Goal: find the strain along [001] under uniaxial stress at which FeCo2 (C2/m) has a transverse strain of -0.24 % (±0.05 %). All runs used SevenNet-0 in SevenNet 0.13.0. Runs are only available at -1.5, -0.75, +0.75 and +1.5 %.

At -0.75 % the result is 0.24 %. Since a crystal that is stretched in one direction usually shrinks across it and the value so far is too high, +1.5 % is the next setting to try. It gives -0.51 %.

A linear estimate from the last two runs points to about +0.69 %, so I ran the nearest setting, +0.75 %: -0.27 %. That meets the target of -0.24 % within the tolerance, so no further runs are needed.

All runs, in the order they were made:

```
strain (%)	transverse strain (%)
-0.75	0.24
1.5	-0.51
0.75	-0.27
```